We want the share of Si replaced by Ge at which the formation energy of Si3N4 (P6_3/m) comes to -0.61 eV/atom, give or take 0.05 eV/atom, and we are finding it with PET-OMat-S in UPET. Only 0, 33.3, 50, 83.3 and 100 % are open to us as settings for the runs.

At 33.3 %, the starting point, the result is -0.80 eV/atom. Too low so far. To see which way the value moves, we ran a second point at 83.3 % and got -0.27 eV/atom. Following a straight line through the last two runs, the target should be near 51 %. At 50 %, the nearest setting available, we get -0.62 eV/atom. This meets the target of -0.61 eV/atom within the tolerance, and the search is finished.